We determine the biaxial strain in the (010) plane at which the volume per atom of SnSiO4 (Cmmm) reaches 10.03 Å³ to within 0.02 Å³, using PBEsol calculations in VASP. Runs are available exclusively at -1, -0.5, 0, +0.5 and +1 %, and no intermediate settings were examined.

At +1 %, the first run returns 10.13 Å³.

The result to date is too high. It is established that stretching a crystal usually gives it more volume, so the search continues with +0.5 %, for which a value of 10.04 Å³ is obtained. The target is reproduced within the tolerance, and the search terminates at this point.